### Reaching a set volume per atom in ZrPdSn (half-Heusler) by adjusting the biaxial strain in the (111) plane

This section searches for the biaxial strain in the (111) plane at which ZrPdSn (half-Heusler) has a volume per atom of 21.57 Å³, within 0.04 Å³. The runs use PBE in the unnamed code. Results are available for -1.5, -0.75, 0, +0.75 and +1.5 %, and nowhere in between.

Starting at 0 % gives a value of 21.75 Å³.

The value so far is too high. Since stretching a crystal usually gives it more volume, the next run uses -1.5 %, which gives 21.35 Å³.

Following a straight line through the last two points, the target should be reached near -0.68 %. At -0.75 %, the closest available setting, the result is 21.55 Å³.

That is within the tolerance. The setting sought is -0.75 %, with 21.55 Å³, found after three runs.

The table below lists every run described above, in the order in which they were made.

| strain (%) | volume per atom (Å³) |
|---|---|
| 0 | 21.75 |
| -1.5 | 21.35 |
| -0.75 | 21.55 |